### Target longitudinal speed of sound: a search across crystals of four elements

This section describes how I searched 10 crystals of four elements for a longitudinal speed of sound of 3.48 km/s (within 0.20 km/s), computing the longitudinal speed of sound for each candidate in turn with r2SCAN in the unnamed plane-wave code.

The table below gives the volume per atom of every candidate, taken from earlier calculations.

\begin{tabular}{lr}
\hline
candidate & volume per atom (Å³) \\
\hline
SrBiSbO6 (P312) & 15.274 \\
La4Pt4Bi3Sb (P-43m) & 27.542 \\
KLaHf2O6 (Fm-3m) & 13.879 \\
TaAlPb2O6 (Fm-3m) & 12.075 \\
HfTi2CN2 (I4/mmm) & 10.560 \\
Gd4BiSbO4 (P4/mmm) & 20.563 \\
AlB2SbP2 (P3m1) & 16.815 \\
GaInCdTe4 (I-4) & 34.288 \\
Cs3Rb2Ca2As3 (Imm2) & 38.164 \\
ZnGa2SiAs4 (I-42m) & 22.100 \\
\hline
\end{tabular}

Earlier results for crystals of four elements show that those with a larger volume per atom mostly have a lower longitudinal speed of sound. I used this to guide the choice of the next candidate. Starting with SrBiSbO6, I obtain 4.90 km/s. Because this is too high, I picked ZnGa2SiAs4 next, with a larger volume per atom (22.100 Å³). The calculation yields 5.27 km/s. Against the rule of thumb, ZnGa2SiAs4 moved the result away from the target. The volume per atom evidently does not determine the outcome alone, and the search continued. Since the result exceeds the target, the next candidate has a larger volume per atom. I took GaInCdTe4 (34.288 Å³) and obtained 2.98 km/s. The value is below the target. Moving to a smaller volume per atom, I calculated La4Pt4Bi3Sb, whose volume per atom is 27.542 Å³, and found 3.54 km/s. That is within the tolerance of the target, and I stopped the search at this crystal.